At which pressure does NbO2 (I4_1/a) have a lattice parameter a of 13.607 Å? Tolerance 0.006 Å. Runs use r2SCAN in the unnamed code. We can compute at 0, 1.5, 3 and 6 GPa and at no other settings.

Initial setting 0 GPa. Got 13.723 Å. Value too high at this point. Pressure usually shortens the lattice parameters, so we try 1.5 GPa next. The run gives 13.698 Å. From a straight line through the last two results: about 7.0 GPa. Nearest setting, 6 GPa, gives 13.610 Å. This is within the tolerance of the target. The search ends.